Identification of a crystal of prescribed Debye temperature among crystals that contain arsenic

The task is to find, among 10 crystals that contain arsenic, one whose Debye temperature equals 319.16 K within 7.00 K. Each candidate is calculated in turn with UPET 0.3.1 at the PET-MAD-S 1.6 level. The following table gives the mean atomic mass, already known, for every candidate.

```
candidate           mean atomic mass (u)
Al2Ga2SbAs3 (Amm2)                    67
Sr2Ag2BiAs (P-6m2)                   112
In5As4P (R3m)                         90
AlInAs2 (P-4m2)                       73
RbSr2AsI2 (P-6m2)                     98
Al4Sb2AsP (P-42m)                     57
Be2SiSnAs4 (I-4)                      58
B3SbAsP (P3m1)                        43
Ga2InAsN2 (P3m1)                      60
GaAs (rock salt)                      72
```

Among crystals that contain arsenic, those with a higher mean atomic mass have mostly been found to have a lower Debye temperature. The choice is guided accordingly.

The search is begun with Al4Sb2AsP, for which 340.91 K is obtained.

Since the result is too high, a higher mean atomic mass is required. The candidate Ga2InAsN2 (60 u) gives 373.70 K.

For Ga2InAsN2, the rule of thumb fails, as the result departs from the target. Other factors besides the mean atomic mass must play a part, and the search proceeds. As the value lies above the target, Al2Ga2SbAs3 is selected, having a higher mean atomic mass of 67 u. It gives 320.48 K.

The crystal looked for is thus identified, its result matching the target of 319.16 K.